Among 10 crystals of four elements, a crystal with a Fermi velocity of 4.0 ×10⁵ m/s, within 0.3 ×10⁵ m/s, is sought. Calculations with optB88-vdW in SIESTA 5.4.2 are carried out for one candidate after another. Prior to these calculations, all structures were relaxed with PBEsol. The mean atomic mass of each candidate is already known and is listed below.

| candidate | structure | mean atomic mass (u) |
|---|---|---|
| MgZrInRu | P4mm | 82.9 |
| MnFeNiPd | P4mm | 69.0 |
| TiCrCN | R3m | 31.5 |
| CdFeSO | R3m | 54.1 |
| GaInAgPt | F-43m | 121.9 |
| GaCdAgPt | F-43m | 121.3 |
| TaNbAsP | Imm2 | 94.9 |
| LiGaAgPt | F-43m | 94.9 |
| CdCoIrSi | P4mm | 97.9 |
| ScGaAgPt | F-43m | 104.4 |

The choice was guided by earlier results for crystals of four elements, in which the Fermi velocity is mostly higher where the mean atomic mass is higher.

For the first candidate, MnFeNiPd, a value of 3.5 ×10⁵ m/s is found. The last value lies below the target. Moving to a higher mean atomic mass, TaNbAsP (94.9 u) is calculated, and 3.3 ×10⁵ m/s is obtained. With TaNbAsP, the search moves away from the target, contrary to the rule of thumb. The mean atomic mass is therefore not decisive on its own. The search is continued. Since the value is too low, a candidate with a higher mean atomic mass is chosen. ScGaAgPt (104.4 u) gives 6.0 ×10⁵ m/s. A straight line through the last two results puts the target at a mean atomic mass of about 97.4 u. Of the remaining candidates, CdCoIrSi comes closest with 97.9 u, and it gives 3.9 ×10⁵ m/s. The target 4.0 ×10⁵ m/s is thereby met, so this crystal was taken as the one looked for.